Finding the strain along [100] under uniaxial stress that gives InAlN2 (P-4m2) a set band gap

Elk 10.4.9 calculations with WC guide the search. The target is a band gap of 0.982 eV for InAlN2 (P-4m2), within 0.005 eV. We vary the strain along [100] under uniaxial stress. The geometries are those relaxed with r2SCAN, not with the method used for the values. We restrict the search to the settings we can compute, which are 0, +1, +2 and +3 %.

Run one uses 0 % and yields 1.088 eV. The first run used a setting at one end of the range and gave a value that is too high. Only settings on one side remain. The next run therefore uses +2 %, which gives 1.016 eV. The linear estimate from the last two runs is about +2.9 %. The nearest setting we can use is +3 %. The result is 0.980 eV. This is close enough. We end the search here.